# Finding the strain along [11-20] under uniaxial stress that gives MgZnO2 (P-3m1) a chosen uniaxial stress

For MgZnO2 (P-3m1), which strain along [11-20] under uniaxial stress gives a uniaxial stress of -2.690 GPa, to within 0.600 GPa? Calculations with PBEsol, run in the unnamed code, will tell us. The set of available settings is limited to -2.4, -1.2, +1.2 and +2.4 %.

At +2.4 %, the first calculation gives 5.439 GPa. At this stage the value is too high. We know that more stretching needs more tensile stress, so we move to +1.2 % and obtain 2.837 GPa. A linear estimate from the last two runs puts the target at about -1.3 %. The nearest setting we can use is -1.2 %, giving -3.086 GPa. The target of -2.690 GPa is met within the tolerance, and the search ends here.